To find which of 11 crystals of four elements reached a band gap of 0.60 eV, within 0.09 eV, candidates were calculated singly with LDA in GPAW. The structures used here had first been relaxed with r2SCAN.

The table gives the mean atomic mass of each candidate, known in advance.

| candidate | mean atomic mass (u) |
|---|---|
| MgZrTiO5 (Amm2) | 30.42 |
| Zr3Hf3AlSn (R-3) | 119.35 |
| CaTi2PbO6 (Amm2) | 43.90 |
| MgAg2GeSe4 (I-42m) | 78.57 |
| HgPbTeS (Pmm2) | 141.86 |
| Cu2AgSbS4 (I-42m) | 60.62 |
| YGaIn2N4 (Pm) | 55.54 |
| NaLiY2S4 (C2/m) | 42.00 |
| Al2Ga3InAs6 (P3m1) | 68.96 |
| ZnBePb2As4 (I-42m) | 98.56 |
| ZnCd9Hg2S12 (Cm) | 77.62 |

For crystals of four elements, earlier results suggested that a higher mean atomic mass usually meant a smaller band gap, so the search followed that lead.

The first candidate was Al2Ga3InAs6, with a band gap of 0.18 eV. Too low, and the search moved to a lower mean atomic mass, choosing YGaIn2N4 (55.54 u), which gave 0.61 eV. That was close enough to 0.60 eV, so this crystal was the one the search had been looking for. It took two runs.